Which of 15 crystals of space group P2/m has a transverse speed of sound of 1.337 km/s, within 0.090 km/s? We calculate the transverse speed of sound for one candidate at a time with SevenNet-l3i5 in SevenNet 0.13.0. From earlier calculations, the candidates have these mean nearest-neighbour distances:

| candidate | mean nearest-neighbour distance (Å) |
|---|---|
| Sc2AlInN4 | 2.1921 |
| Rb2Cd8As3P3 | 2.7638 |
| TiNbMo2 | 2.7330 |
| CoNi2Pd | 2.5563 |
| ZrCrAgTe4 | 2.8279 |
| Mn2CoNi | 2.4481 |
| CoNi2WSi8 | 2.3383 |
| HfTiCr2N4 | 2.0861 |
| Co5Ni | 2.4666 |
| Al7Co5Pt2 | 2.4633 |
| Co4NiCu2Pt | 2.5057 |
| Mn3FeSb4 | 2.6658 |
| Co3Ni5 | 2.4617 |
| MgZnSi2O6 | 1.7757 |
| YScAl2N4 | 2.1530 |

Earlier results on crystals of space group P2/m show mean nearest-neighbour distance and transverse speed of sound moving in opposite directions in most cases. So a larger mean nearest-neighbour distance points to a lower transverse speed of sound.

1. First comes Co5Ni, with a result of 2.861 km/s.
2. This lies above the target. We move to a larger mean nearest-neighbour distance and pick ZrCrAgTe4 (2.8279 Å). It gives 1.311 km/s.

The target was 1.337 km/s, and this crystal meets it. We stop after two runs.